Identification of a crystal with a given shear modulus among crystals of 5 elements

This entry searches 10 crystals of 5 elements for a shear modulus of 59 GPa, allowing a deviation of 2 GPa. Each candidate is calculated separately with SevenNet-0 in SevenNet. The table below gives, for each candidate, the formation energy obtained in earlier calculations.

\begin{tabular}{lr}
\hline
candidate & formation energy (eV/atom) \\
\hline
Rb2ZnSeSO6 (R-3m) & -1.444 \\
Li2Pd4BiAsO8 (P4mm) & -1.026 \\
Cs2CdPbBr3Cl3 (Pmmm) & -1.481 \\
CuAgHgSnTe4 (I-4) & -0.188 \\
LaMnCrIr2As12 (P-1) & -0.471 \\
Ba2CaNb4PbO12 (I4/mmm) & -2.566 \\
MnFe3CoNiPt2 (Amm2) & -0.059 \\
MgHfCdGeO6 (R3) & -2.311 \\
Li2Ta3NbAg2O12 (R3) & -2.307 \\
LiAlSiGeO6 (C2) & -2.465 \\
\hline
\end{tabular}

The selection is guided by a trend found earlier for crystals of 5 elements: those with a higher formation energy tend to have a lower shear modulus.

The first candidate is Li2Ta3NbAg2O12, for which the shear modulus comes out as 44 GPa. Since the value is too low, Ba2CaNb4PbO12 is calculated next, its formation energy (−2.566 eV/atom) being lower. The result is 59 GPa. The search thus ends with this crystal, whose value matches the target of 59 GPa within the tolerance.